Search among crystals of four elements for a given maximum zone-centre phonon frequency without LO shift

Sought: a crystal, out of 12 crystals of four elements, whose maximum zone-centre phonon frequency without LO shift is within 20.0 cm⁻¹ of 167.4 cm⁻¹. Method: PBE. Program: the unnamed code. One candidate per run.

Earlier calculations give the following values of the mean nearest-neighbour distance for the candidates.

```
candidate,structure,mean nearest-neighbour distance (Å)
GaCd2CuS4,I-42m,2.39
KScTi2O6,P4/mmm,2.07
SiGe2PbO8,Pmmm,1.90
MgCdSn2O6,R3,2.09
LiH2ClO,Cmcm,1.44
Ba2PbBiS6,C2/m,2.79
ZnHgSiTe4,I-4,2.62
SrCaNCl,R3m,2.64
La2AlRuO6,P4/mmm,2.08
LiZrNbAu,Pmm2,2.70
Cd3Hg3Se5S,P3m1,2.67
Cs2Sn2I3Cl3,P-4m2,3.18
```

For crystals of four elements, earlier results indicate that the maximum zone-centre phonon frequency without LO shift is mostly lower when the mean nearest-neighbour distance is larger. This is used to select candidates.

Ba2PbBiS6 is taken first. Result: 255.3 cm⁻¹. This is too high, so a crystal with a larger mean nearest-neighbour distance is next: Cs2Sn2I3Cl3, with a mean nearest-neighbour distance of 3.18 Å. It gives 168.7 cm⁻¹. This crystal satisfies the tolerance for the target value 167.4 cm⁻¹, which ends the search after two runs.